This section determines the biaxial strain in the (010) plane at which CoAuSiGe (Pmn2_1) attains a mean nearest-neighbour distance of 2.357 Å, within 0.001 Å, using PBEsol calculations carried out in GPAW. Calculations are available at -3.6, -2.4, -1.2 and 0 % and at no other settings.

The search opens with a run at 0 %, which gives 2.372 Å. With the current result too high, the next step follows from the fact that stretching a crystal usually moves its atoms apart. That step is -2.4 %, and its value is 2.360 Å.

Since the value moved towards the target without getting there, -3.6 %, further in the same direction, is tried next and gives 2.357 Å. Since this falls within the tolerance, the search is complete.